# Adjusting biaxial strain in the (001) plane to reach a set volume per atom for SiGe2Sn (P-4m2)

For SiGe2Sn (P-4m2), the biaxial strain in the (001) plane that gives a volume per atom of 25.39 Å³, within 0.05 Å³, is sought here with PBE in ABINIT 10.8.3. The accessible settings are limited to -1, 0, +1 and +2 %, and no intermediate values can be run.

Starting at +1 %, the result is 26.03 Å³.
At this stage the value is too high. Given that stretching a crystal usually gives it more volume, 0 % is the setting to try next, and it gives 25.70 Å³.
Drawing a straight line through the last two results points to about −0.9 %. At −1 %, the nearest setting available, the result is 25.40 Å³.
The search is complete, since this value is within the tolerance.